### Matching a required mean nearest-neighbour distance among crystals that contain selenium

Goal: a mean nearest-neighbour distance of 2.41 Å, within 0.03 Å, among 15 crystals that contain selenium. Candidates are run singly with PBE in VASP.

Mean atomic mass is already known for each candidate:

```
candidate       structure  mean atomic mass (u)
Na2Bi2SeS3           Imm2                    80
Pb7Se5S2             R-3m                   136
MnSe             wurtzite                    67
La3SeS2              Immm                    93
ZnCd3Te3Se            R3m                   108
Zn2Cd2HgSe4S           Cm                    90
Zn4TeSeS2              P1                    67
Au2GePbSe4            I-4                   124
Zn3Cd2Se2S3           R3m                    68
RbHgSe               Cmcm                   122
Zn5Te2Se2S             Cm                    77
SrHgPbSe3             P-6                   122
ScGe2Sb3Te4Se4       C222                    99
TlBiSeS            P4/mmm                   131
SnSe2                Pa-3                    92
```

In earlier results for crystals that contain selenium, the mean atomic mass and the mean nearest-neighbour distance mostly rise together. A candidate with a higher mean atomic mass is therefore expected to have a larger mean nearest-neighbour distance.

Candidate one, SrHgPbSe3, yields 2.92 Å. Zn3Cd2Se2S3 follows, chosen for its lower mean atomic mass of 68 u. Result: 2.44 Å. That meets the target within the tolerance. This crystal is the one sought, and the search ends here.